Finding the strain along [11-20] under uniaxial stress that gives BN (P6_3/mmc) the right maximum zone-centre phonon frequency without LO shift

This search looks for the strain along [11-20] under uniaxial stress that brings the maximum zone-centre phonon frequency without LO shift of BN (P6_3/mmc) to 1415.6 cm⁻¹, to within 2.0 cm⁻¹, using LDA in SIESTA 5.4.2. Runs are available at -0.8, 0, +0.8 and +1.6 % and at no other settings.

Starting at 0 %, the calculation returns 1423.2 cm⁻¹. The result lies above the target. To find out which way to go, a second run is made at -0.8 %, and it gives 1444.5 cm⁻¹.

The last step went the wrong way, so the next run is made on the other side, at +1.6 %. It gives 1400.3 cm⁻¹. Fitting a straight line to the last two points puts the target near +0.77 %. At +0.8 %, the nearest setting available, the result is 1411.5 cm⁻¹. The search closes without a match. The target of 1415.6 cm⁻¹ lies between the results for 0 % and +0.8 %, two adjacent settings, but both miss by more than the tolerance allows. Of the pair, +0.8 % comes nearest with 1411.5 cm⁻¹. Interpolating linearly between them puts the target at about +0.52 %.